For Ca3GeO (Imma), the pressure required to bring the shortest interatomic distance to 2.245 Å, within 0.006 Å, was established by a series of PBEsol calculations with the unnamed plane-wave code. Runs can be performed only at the settings -1, 0, 0.3, 1.5, 3, 5, 7.5 and 10 GPa, and no intermediate values are accessible.

A value of 2.357 Å resulted from the initial run at −1 GPa.
The value obtained so far was too high. Since pressure usually brings the atoms closer together, the search moved to 1.5 GPa, which gave 2.326 Å.
The target is reached at about 8.03 GPa according to a straight line through the last two results. At 7.5 GPa, the closest available setting, 2.267 Å was found.
A linear estimate based on the last two results places the target near 9.74 GPa. The closest available setting is 10 GPa, at which 2.247 Å was obtained.
The target of 2.245 Å is thus met within the tolerance, and the search was concluded after four runs.